The net spin moment per atom of MnSi (P2_13) is to be brought to 1.059 μB, within 0.020 μB, by adjusting the thickness of a film with (001) faces. All runs use PBEsol in GPAW. The runs were restricted to 4.5, 6.7, 8.9 and 11.2 Å, and no other settings can be evaluated.

The first run, at 6.7 Å, gives 0.845 μB.

This is too low. As a single run does not show which direction to take, a second run is made at 8.9 Å. It gives 0.757 μB.

The previous step having gone the wrong way, the run at 4.5 Å, on the opposite side, follows. It returns 1.056 μB.

This lies within the tolerance, and the search ends here.

For reference, every run from the preceding account is given below in the sequence in which it was made.

| thickness (Å) | net moment per atom (μB) |
|---|---|
| 6.7 | 0.845 |
| 8.9 | 0.757 |
| 4.5 | 1.056 |